# Finding the share of Au replaced by Ag that gives CaAu2SiS4 (I222) a target lattice parameter c

This search asks at which share of Au replaced by Ag the lattice parameter c of CaAu2SiS4 (I222) reaches 8.744 Å, within 0.090 Å. r2SCAN calculations in VASP answer it. The data set contains runs at 0, 25, 50, 75 and 100 % only.

The search begins at 25 %, which gives 8.418 Å.
That is too low, and one run does not show which way to go, so a second run follows at 0 %. It gives 8.745 Å.
This lies within the tolerance, so the search stops.